We search 8 crystals of space group Cc for a band gap of 3.61 eV, within 0.10 eV. Each candidate needs its own calculation. These use G0W0@PBE in VASP 6.6.1. The atomic positions and cells had already been relaxed with r2SCAN. The mean atomic mass is already known for each candidate. The table lists it.

| candidate | mean atomic mass (u) |
|---|---|
| LiAsSe2 | 60 |
| Si2Ge3Sn | 65 |
| Ga3As2P | 65 |
| ZnInSiN3 | 42 |
| AlGaS3 | 39 |
| TiRuO3 | 39 |
| SiO2 | 20 |
| TiGeN2O | 33 |

The choice is guided by earlier results for crystals of space group Cc. In those, the mean atomic mass and the band gap mostly move in opposite directions. A higher mean atomic mass therefore points to a smaller band gap.

ZnInSiN3 is calculated first. Its band gap is 2.65 eV.

Too low. We move to a lower mean atomic mass and choose AlGaS3 (39 u). The result is 3.67 eV.

The value agrees with 3.61 eV within the tolerance. So this crystal is the one we wanted.